## Finding the pressure at which HgPbTeSe (P4/mmm) reaches a given density

Our task is to locate the pressure that brings the density of HgPbTeSe (P4/mmm) to 9.604 g/cm³, within 0.040 g/cm³, by means of PBEsol calculations in CP2K. Calculations are available only at the following settings: 0, 2, 4 and 6 GPa.

The calculation at 2 GPa, our starting point, gives 9.041 g/cm³. We know from physics that pressure raises the density. With the present value too low, the appropriate next setting is 4 GPa, and the calculation there gives 9.332 g/cm³. A straight line through the last two runs reaches the target at about 5.9 GPa. The nearest available setting is 6 GPa, which gives 9.594 g/cm³. The result therefore meets the target within the tolerance. In total, three runs were needed.

All of the runs described so far are summarised below in the order of their execution.

| pressure (GPa) | density (g/cm³) |
|---|---|
| 2 | 9.041 |
| 4 | 9.332 |
| 6 | 9.594 |